Matching a target formation energy within a set of crystals of space group I4/mmm

Out of 9 crystals of space group I4/mmm, which one has a formation energy of -0.3541 eV/atom, to within 0.0800 eV/atom? I calculated the candidates one by one with r2SCAN in the unnamed plane-wave code. Here is the mean nearest-neighbour distance for each candidate, taken from earlier calculations:

```
candidate      mean nearest-neighbour distance (Å)
ZrTi2N3                                     2.0973
AlPd8                                       2.7153
Zr2Au                                       2.9853
V7Ir                                        2.5543
ThFe2                                       2.6454
In2CdAg5                                    2.9580
Li2PbSb2O7                                  2.0365
Ag3Pt                                       2.8557
Ba4Zr2HfPbO12                               2.2662
```

For crystals of space group I4/mmm, earlier results show that those with a larger mean nearest-neighbour distance mostly have a higher formation energy. That helps decide which candidate to try next.

1. Starting with Ag3Pt, the calculated formation energy is -0.0131 eV/atom.
2. This is too high. Going to a smaller mean nearest-neighbour distance leads to AlPd8, at 2.7153 Å, which gives -0.3152 eV/atom.

That does it: AlPd8 gives -0.3152 eV/atom, close enough to -0.3541 eV/atom. The search took two runs.